Matching a target maximum gap near the Fermi level within point defects in crystals that contain aluminium

10 point defects in crystals that contain aluminium are candidates. Target maximum gap near the Fermi level: 0.53 eV, within 0.10 eV. Each is calculated in turn with PBEsol in VASP.

The table gives the distance to the site's neighbours of each candidate, taken from earlier calculations.

| candidate | crystal structure | defect | mean distance to neighbours (Å) |
|---|---|---|---|
| Zn2Al3GaO8 | R-3m | Cu-doped, cell of 28 atoms | 1.9623 |
| Al3InAs4 | P-43m | Sn-doped, cell of 32 atoms | 2.6440 |
| VAlSe4 | I-4 | Ti-doped, cell of 30 atoms | 2.3840 |
| Zn3Al2S6 | R3 | Cl-doped, cell of 33 atoms | 2.3949 |
| Ga3AlN4 | P3m1 | 12.5% C | 1.9986 |
| ScAl5N6 | Cm | C-doped, cell of 36 atoms | 2.0034 |
| GaAl3N4 | Pm | C-doped, cell of 32 atoms | 1.9585 |
| Al3InN4 | P-43m | P-doped, cell of 32 atoms | 2.2682 |
| AlIn4P5 | R3m | Pb-doped, cell of 30 atoms | 2.6796 |
| AlN | wurtzite | Sc-doped, cell of 36 atoms | 2.0459 |

Among point defects in crystals that contain aluminium, a larger distance to the site's neighbours has mostly gone with a smaller maximum gap near the Fermi level in earlier results. The choice follows this.

Run 1 is C-doped ScAl5N6, with maximum gap near the Fermi level at 3.08 eV.

This is too high, so a crystal with a larger distance to the site's neighbours is taken next: Sn-doped Al3InAs4, whose distance to the site's neighbours is 2.6440 Å. It gives 0.74 eV.

To bring the result down, Pb-doped AlIn4P5 was tried, having a larger distance to the site's neighbours of 2.6796 Å. It gives 0.40 eV.

The search ended without a match after three runs. From the results so far and the search rule, the wanted crystal should have a distance to the site's neighbours between 2.6440 Å and 2.6796 Å, but no untried candidate falls in that range. The closest result was that of Pb-doped AlIn4P5, at 0.40 eV.